This study searches 11 crystals that contain zinc for an effective electron mass of 0.361 mₑ within 0.010 mₑ. Each candidate is evaluated in turn with mBJ as implemented in VASP. All structures had been optimised with PBE before the present calculations. Earlier calculations provide the band gap for every candidate, as summarised in the following table.

```
candidate          band gap (eV)
CaZnCd2O4 (Cm)             2.449
Mg4Zn3O7 (R3m)             4.007
Zn4CdSe4S (Imm2)           2.559
ZnHgSe2 (P3m1)             0.919
ZnAl4CdO8 (F-43m)          4.908
ZnAg2O2 (P2_1/c)           0.551
MgZn4CdO6 (Cm)             2.533
Zn2PbO4 (spinel)           0.702
Mg2ZnAsP (P3m1)            1.325
Mg3Zn4CdO8 (Pm)            2.980
ZnCO3 (R-3c)               6.097
```

For crystals that contain zinc, earlier data suggest that the effective electron mass is mostly larger where the band gap is larger, which is used to direct the search.

The initial calculation, for Mg4Zn3O7, returns an effective electron mass of 0.458 mₑ. As this exceeds the target, a crystal with a smaller band gap is chosen next: Mg3Zn4CdO8, with 2.980 eV, which gives 0.392 mₑ. A linear estimate from the last two results suggests that the target corresponds to a band gap near 2.498 eV. The nearest remaining candidate is MgZn4CdO6, with 2.533 eV, which yields 0.360 mₑ. This crystal thus satisfies the target, and the search ends after three runs in total.